# The heat capacity at 300 K of KCl (rock salt) as a function of pressure: locating the target

We want the pressure at which the heat capacity at 300 K of KCl (rock salt) comes to 25.5 J/(K·mol of atoms), give or take 0.1 J/(K·mol of atoms), and we are finding it with PBEsol in Quantum ESPRESSO. We can carry out the calculations at 0, 2, 4 and 8 GPa, and at no other settings.

At 2 GPa, the starting point, the result is 24.7 J/(K·mol of atoms). Too low so far. To see which way the value moves, we ran a second point at 4 GPa and got 24.3 J/(K·mol of atoms). A linear estimate from the last two runs points to about −2.0 GPa. The nearest available setting is 0 GPa, and it gives 25.5 J/(K·mol of atoms). This meets the target of 25.5 J/(K·mol of atoms) within the tolerance, and the search is finished.